**Selection by maximum zone-centre phonon frequency without LO shift within crystals that contain hafnium**

This section reports on a search among 9 crystals that contain hafnium for one with a maximum zone-centre phonon frequency without LO shift of 626.0 cm⁻¹, with a tolerance of 10.0 cm⁻¹. Each candidate is calculated in turn with PET-OMat-S in UPET.

The table below records the volume per atom of the candidates, taken from earlier calculations.

```
candidate  structure  volume per atom (Å³)
HfW3Si3Ge         Pm                15.344
Zr3HfN4       P4/mmm                12.014
HfTa3CN3        Amm2                11.175
HfW2N3          P2/m                10.737
ZrHf5CN5          Cm                11.899
HfAlW          P-6m2                17.897
HfMoS5          I4mm                34.910
HfNb5CN5        P4mm                11.297
HfAlB4          Pmmm                 9.286
```

Among crystals that contain hafnium, earlier results indicate that a larger volume per atom mostly goes with a lower maximum zone-centre phonon frequency without LO shift. The selection of candidates is guided accordingly. The first candidate is HfAlW, whose maximum zone-centre phonon frequency without LO shift comes out as 217.4 cm⁻¹. As the value is too low, the search moved to a smaller volume per atom, taking HfW2N3 (10.737 Å³). The outcome was 620.0 cm⁻¹. As this agrees with the target of 626.0 cm⁻¹, the crystal in question is the one sought, found after two runs.